# Finding the biaxial strain in the (001) plane that gives SnF4 (I4/mmm) a target minimum direct gap

The question is at which biaxial strain in the (001) plane the minimum direct gap of SnF4 (I4/mmm) reaches 4.57 eV, within 0.01 eV. I approached it with r2SCAN+D3(BJ) calculations in GPAW 26.7.0. The available settings are limited to -1.6, -0.8, 0, +0.8 and +1.6 %, so the answer has to be taken from among these.

At 0 %, the calculation gives 4.54 eV. This falls short of the target. To find out which direction raises it, a second run at -1.6 % was made, giving 4.61 eV. Drawing a straight line through the two most recent points puts the target near -0.69 %, so the next run is at -0.8 %, the closest setting available, and it yields 4.57 eV. That is close enough to the target of 4.57 eV, and the search concludes after three runs.